At which pressure does the mean nearest-neighbour distance of ZrTiTa2Si4 (Pmmm) come to 2.605 Å, within 0.001 Å? This question is addressed by PET-OMat-S calculations performed with UPET. Runs are available exclusively at 0, 1.5, 3, 4.5 and 6 GPa, and no intermediate settings were examined.

An initial run at 0 GPa yields 2.611 Å. The present value is too high. Because pressure usually brings the atoms closer together, the appropriate next setting is 3 GPa, and this yields 2.599 Å. A linear estimate from the two latest runs gives approximately 1.5 GPa. Running at the nearest available setting, 1.5 GPa, yields 2.605 Å. As this matches 2.605 Å within the tolerance, the procedure is complete after three runs.

A chronological summary of all runs discussed above is provided in the table that follows.

```
pressure (GPa)  mean nearest-neighbour distance (Å)
0                                             2.611
3                                             2.599
1.5                                           2.605
```